Searching crystals of three elements for a target Debye temperature

Among 8 crystals of three elements, we look for a Debye temperature of 501.82 K within 9.00 K. Candidates are run one after another with optB86b-vdW in VASP.

Below, every candidate appears with its known mean atomic mass.

```
candidate         structure  mean atomic mass (u)
Al4PN3                P-43m                    23
MoSiGe               P3_212                    66
BaSnO3     cubic perovskite                    61
ScAlN2                P-4m2                    25
Ru3GaC                Pm-3m                    77
LiAl2Rh             Heusler                    41
Sc3AlN4               P-43m                    27
ScAl3N4               P-43m                    23
```

For crystals of three elements, earlier results mostly pair a higher mean atomic mass with a lower Debye temperature. Candidates are picked with this in mind.

A first run on Al4PN3 yields 760.53 K. The value lies above the target. Next is Ru3GaC, whose mean atomic mass of 77 u is higher, and it gives 506.73 K. After two runs, Ru3GaC gives 506.73 K, which meets the target of 501.82 K.